The aim is to find the biaxial strain in the (001) plane that brings the in-plane stress of AlInP2 (P-4m2) to 0.476 GPa, within 0.090 GPa. Each run is a GFN1-xTB calculation in tblite 0.8.0. For reference, the available settings are -1, -0.5, +0.5 and +1 %, and no others.

A first run is made at −0.5 %. The result is −0.441 GPa. A value that is too low calls for a change of setting, and more stretching needs more tensile stress. The next choice is +1 %, with a result of 0.824 GPa. From the last two runs, a linear estimate gives roughly +0.59 %. The next run is at +0.5 %, the nearest available setting, with a result of 0.418 GPa. This lies within the tolerance, so the search ends after three runs.